**What strain along [0001] under uniaxial stress gives CaCuP (P6_3/mmc) the wanted transverse strain**

Question: at which strain along [0001] under uniaxial stress does the transverse strain of CaCuP (P6_3/mmc) reach -0.3 %, within 0.1 %? I answer it with PET-OMAD-S calculations in UPET 0.3.1. My calculations are restricted to -3, -1.5, +1.5 and +3 %, so the answer has to come from those runs.

Run 1, at -1.5 %, gives 0.3 %. The value so far is too high. Since a crystal that is stretched in one direction usually shrinks across it, I moved to +1.5 %, which gives -0.2 %. This is close enough to -0.3 %, and the search ends.